Which share of N replaced by P gives YN (rock salt) a shear modulus of 61 GPa, within 2 GPa? This is determined with PET-OMat-S in UPET. Runs are possible only at the following settings: 0, 25, 50, 75 and 100 %.

The first run, at 0 %, gives 119 GPa.

Run one, at the limit of the range, gave too high a value, which leaves the settings on one side. Of these, 50 % is next and yields 72 GPa.

Right direction, too short a step. The next run, at 75 %, gives 61 GPa.

This is within the tolerance. The search is complete after three runs.